Screening crystals with the wurtzite structure for a chosen minimum direct gap

The search covers 9 crystals with the wurtzite structure, looking for a minimum direct gap of 4.0 eV within 0.1 eV. I calculated the minimum direct gap for one candidate at a time, with AM05 in Elk. Before these calculations, the structures were relaxed with PBE, which is a different method from the one used for the values here.

The table below gives the mean atomic mass of each candidate, which was known in advance.

| candidate | mean atomic mass (u) |
|---|---|
| GaP | 50 |
| ZnSe | 72 |
| ZnS | 49 |
| ZnTe | 96 |
| GaN | 42 |
| BN | 12 |
| InP | 73 |
| GaAs | 72 |
| AlN | 20 |

For crystals with the wurtzite structure, earlier results suggest a trend: the mean atomic mass and the minimum direct gap tend to move in opposite directions, so those with a higher mean atomic mass mostly have a smaller minimum direct gap. This guides which one to pick. I started with GaP, which gives 1.3 eV. The value is too low. Going to a lower mean atomic mass leads to AlN at 20 u, which gives 4.0 eV. This crystal is the answer, since its result is within the tolerance of the target.